### A crystal with a chosen band gap among crystals that contain gallium

Among 9 crystals that contain gallium, we search for a band gap of 0.7 eV, with a tolerance of 0.1 eV. The band gap is calculated for one candidate after another, with PW91 in Quantum ESPRESSO. The relaxation of the structures was done beforehand, with LDA.

For each candidate, the mean atomic mass is known in advance. The values are listed here.

| candidate | structure | mean atomic mass (u) |
|---|---|---|
| Ga3InAs3P | Pm | 72.5 |
| Al3GaIn2N6 | P3m1 | 38.7 |
| Y2Al3GaN6 | P3m1 | 34.4 |
| Sc2Al3GaN6 | P3m1 | 27.1 |
| GaIn3O6 | R3 | 51.0 |
| TiNbGa2 | Pmmm | 70.1 |
| Sc3GaO6 | R3 | 30.1 |
| AlGa6InAs6P2 | Cm | 67.0 |
| AlGa3As3P | Pm | 61.5 |

For crystals that contain gallium, earlier results show that the mean atomic mass and the band gap mostly move in opposite ways. So a higher mean atomic mass points to a smaller band gap. I chose candidates with this in mind.

First we calculate AlGa3As3P. It gives 1.0 eV. The value is too high, so the next crystal needs a higher mean atomic mass. We try AlGa6InAs6P2 (67.0 u) and get 0.7 eV. The value is close enough to 0.7 eV. This crystal is the answer.